This entry searches 11 crystals that contain oxygen for a bulk modulus of 169.6 GPa within 5.0 GPa, calculating one candidate at a time by MACE-MPA-0 in MACE 0.3.16.

For each candidate, the table gives its formation energy from earlier calculations.

```
candidate                  formation energy (eV/atom)
Mg3ZnGe4O12 (C2)                                -2.16
HfAl2GeO6 (P4/mmm)                              -2.50
YTaO4 (Pbcn)                                    -3.26
Sr2NbPbO6 (P4/mmm)                              -2.37
Li6IClO2 (P4/mmm)                               -1.72
BaSrRuO4 (I4mm)                                 -2.17
CaNbAsO6 (P312)                                 -2.38
La4AlGa3O12 (R-3)                               -2.99
Y2O3 (P-3m1)                                    -3.64
Ca5S4O (I4/mmm)                                 -2.24
MgTiO3 (cubic perovskite)                       -2.65
```

For crystals that contain oxygen, earlier results show that a lower bulk modulus mostly comes with a higher formation energy. This guides my choice among the candidates. For Mg3ZnGe4O12, the first candidate, the result is 115.5 GPa. The result stays under the target, so the next candidate should have a lower formation energy. For MgTiO3, with -2.65 eV/atom, I get 171.8 GPa. This crystal meets the target of 169.6 GPa, so the search ends here.